The question here is at which pressure the mean nearest-neighbour distance of CdTe (zinc blende) reaches 2.82 Å, within 0.01 Å. We'll answer it with PBEsol calculations in Quantum ESPRESSO 7.5. Keep in mind that the choices are 0, 1, 2, 3 and 4 GPa. We can't do a run at any other setting.

At 2 GPa, the result is 2.78 Å. We know that pressure usually brings the atoms closer together. With the current value too low, the sensible next step is 0 GPa, and that gives 2.82 Å. That's within the tolerance of the target, so we can stop here.